For Mg3ZnO4 (Pm-3m), the pressure is sought at which the lattice parameter a equals 4.150 Å to within 0.006 Å. The runs are done with rigid-ion Morse in LAMMPS. The available settings are limited to 0, 5, 10, 15 and 20 GPa.

The run at 5 GPa comes first and gives 4.184 Å. It is known that pressure usually shortens the lattice parameters. The value so far being too high, 15 GPa was chosen next and gave 4.122 Å. A straight line through the last two runs reaches the target at about 10.5 GPa. The nearest available setting, 10 GPa, gives 4.151 Å. This is within the tolerance. The search ends after three runs.